Setting the share of Ti replaced by Cr to reach a wanted density for TiN (rock salt)

The task: find the share of Ti replaced by Cr at which TiN (rock salt) has a density of 5.5 g/cm³, give or take 0.1 g/cm³. Each trial is an HSE06 calculation run in the unnamed code. Keep in mind that results can be obtained for 0, 25, 50, 75 and 100 % only, so those are the settings we can check.

At 50 %, the first calculation gives 5.8 g/cm³. That is too high. From one run we cannot tell which way to go, so we try 75 % next. It gives 5.9 g/cm³. The last step went the wrong way, so we try 25 %, on the other side. This gives 5.7 g/cm³. Still short of the target after a step in the right direction. We try 0 %, further on, and get 5.5 g/cm³. This is within the tolerance, so the search ends here.